The lattice parameter a of CaS (rock salt) as a function of share of Ca replaced by Sr

We seek the share of Ca replaced by Sr that brings the lattice parameter a of CaS (rock salt) to 5.91 Å. The tolerance is 0.02 Å. Calculations use PET-OMAD-S in UPET 0.3.1. Calculations are available only at 0, 25, 50, 75 and 100 %.

Run one uses 0 % and gives 5.63 Å. The search began at an end of the available settings. That result falls short of the target. The next candidate is 50 %, on the only side left. It yields 5.82 Å.

A straight line through the last two runs reaches the target at about 74 %. The nearest available setting is 75 %. It gives 5.90 Å. The target is reached within the tolerance. In total, three runs were made.